Exercise: search 14 crystals of space group P2/m for a formation energy of −1.41 eV/atom. The tolerance is 0.10 eV/atom. We calculate one candidate at a time with PBEsol in the unnamed plane-wave code. We already know the mean nearest-neighbour distance for every candidate from earlier calculations. They are collected in the following table.

\begin{tabular}{lr}
\hline
candidate & mean nearest-neighbour distance (Å) \\
\hline
Ti2TaNbW4 & 2.731 \\
Co3Ni4Pd & 2.425 \\
Lu2Fe3Ru3Si4 & 2.442 \\
HfNbW2O8 & 1.991 \\
TaNbMo2 & 2.741 \\
CrMoSe2C2 & 2.087 \\
Li2FeCoO4 & 1.977 \\
YSc2InN4 & 2.272 \\
Al4Co3Ni2Ru3 & 2.452 \\
LuScF6 & 2.134 \\
HfTaW2O8 & 1.995 \\
HfVW2O8 & 1.974 \\
MnCoSb4 & 2.536 \\
ErNbMo2 & 2.751 \\
\hline
\end{tabular}

We can use a trend found in earlier results for crystals of space group P2/m. In these crystals, the formation energy is mostly higher where the mean nearest-neighbour distance is larger. That guides our choice. First we take MnCoSb4. Its formation energy is −0.11 eV/atom. This is too high. So we choose a crystal with a smaller mean nearest-neighbour distance: YSc2InN4, with 2.272 Å. It gives −1.40 eV/atom. This is within the tolerance. So this crystal is the one we were looking for.